### Locating the biaxial strain in the (001) plane at which In2AsP (P-4m2) attains a target mean nearest-neighbour distance

The question addressed is which biaxial strain in the (001) plane brings the mean nearest-neighbour distance of In2AsP (P-4m2) to 2.5760 Å, within 0.0020 Å. Answers are obtained from GFN1-xTB calculations carried out in tblite 0.8.0. Calculations are available only at the following settings: -3, -1.5, 0, +1.5 and +3 %.

The initial setting is -1.5 %. This gives 2.5855 Å.

The result up to this point is too high. Given that stretching a crystal usually moves its atoms apart, the setting -3 % is examined next. It gives 2.5769 Å.

This agrees with the target of 2.5760 Å within the tolerance, and the search ends after two runs.